# Which of the crystals of four elements reaches a given effective hole mass

To find a crystal with an effective hole mass of 0.44 mₑ, within 0.04 mₑ, candidates from a set of 10 crystals of four elements are calculated one by one. The calculations use r2SCAN in VASP.

Earlier calculations give the band gap for every candidate, as shown in the following table.

```
candidate    structure  band gap (eV)
In2BAsP2          Imm2            0.6
Cs2AgSbBr6       Fm-3m            1.1
Ti4Co3IrSb4      P-43m            0.9
Al5SbAs2P2         R3m            0.6
Al2InAsP2           Cm            1.8
NbAlPb2O6        Fm-3m            2.9
Sr2HfGeO6        Fm-3m            5.3
Mg4SnSe3S2        R-3m            1.3
MgZnCd4Te6          Cm            1.4
Sc2AlB5N8           Cm            2.4
```

For crystals of four elements, the band gap and the effective hole mass have mostly risen together in earlier results. Those with a larger band gap tend to have a larger effective hole mass, and this guides the choice.

The search starts with In2BAsP2, whose effective hole mass turns out to be 0.15 mₑ.

To bring the result up, the search picks a crystal with a larger band gap: MgZnCd4Te6 (1.4 eV). It gives 0.25 mₑ.

By a linear estimate from the last two results, the target corresponds to a band gap near 2.9 eV. The closest remaining candidate is NbAlPb2O6 (2.9 eV), which yields 0.45 mₑ.

The search stops here, since this crystal is the one that was looked for.